# Finding the biaxial strain in the (0001) plane that gives MoS2 (P6_3/mmc) a desired band gap

The question here is at which biaxial strain in the (0001) plane the band gap of MoS2 (P6_3/mmc) reaches 0.780 eV, within 0.008 eV. Calculations with LDA in Elk 10.4.9 are used to answer it. The crystal structures had been relaxed beforehand with PBE+D3(BJ). Calculations are available only at the following settings: -4.5, -3, -1.5 and 0 %.

We begin at 0 % and obtain 0.691 eV. The opening run was placed at the edge of the range of settings. Its result fell short of the target, which leaves only the settings on one side to explore. Moving to −3 % gives 0.778 eV. With that, the target is met within the tolerance, and the search ends.